### Which biaxial strain in the (0001) plane gives Al2SbAs (P3m1) the minimum direct gap we want?

Using PW91 in PySCF, I look for the biaxial strain in the (0001) plane at which the minimum direct gap of Al2SbAs (P3m1) equals 0.380 eV, within 0.010 eV. Before these calculations, I relaxed the crystal structures with a different method, PBEsol. I can only run the calculations at -3, -2, -1 and 0 %, so the answer must be picked from these settings.

I start at 0 % and get 0.341 eV. Because the first setting was already the last one available in its direction, a value that is too low leaves me with one side to search. I pick -2 % and obtain 0.450 eV.

A straight line through the last two runs reaches the target at about -0.7 %. The nearest setting available is -1 %, and it gives 0.402 eV. I have to stop without a setting that fits. -1 % and 0 % sit next to each other and bracket 0.380 eV, but each result is outside the tolerance. Of the two, -1 % comes closest at 0.402 eV. On a straight line between them, the target would be met at about -0.6 %.